Out of 13 crystals that contain nitrogen, I want one whose mean nearest-neighbour distance comes to 2.290 Å within 0.030 Å. The calculations use LAK in VASP, and I do them for one candidate at a time.

The mean atomic mass is already known for every candidate and is listed below.

| candidate | structure | mean atomic mass (u) |
|---|---|---|
| Zr5CN4 | C2/m | 52.42 |
| ScGa2BN4 | Pm | 31.41 |
| AlBN2 | R3m | 16.45 |
| ScAlIn2N4 | Cm | 44.70 |
| BaZnNF | P4/nmm | 58.93 |
| PtN2 | Pa-3 | 74.36 |
| Zr2Hf2CN3 | R-3m | 74.18 |
| TaV2N3 | R32 | 54.14 |
| HfTi4CrN6 | P3m1 | 42.17 |
| GdN | rock salt | 85.63 |
| ScBN2 | P3m1 | 20.95 |
| TiN | rock salt | 30.94 |
| AlN | wurtzite | 20.49 |

For crystals that contain nitrogen, earlier results link a higher mean atomic mass to a larger mean nearest-neighbour distance in most cases. That guided which candidate I took. I began with BaZnNF. Its mean nearest-neighbour distance comes out as 2.390 Å. Since the result is above the target, I picked a crystal with a lower mean atomic mass: Zr5CN4, at 52.42 u. It gives 2.292 Å. This is the crystal I was looking for, so the search ends here.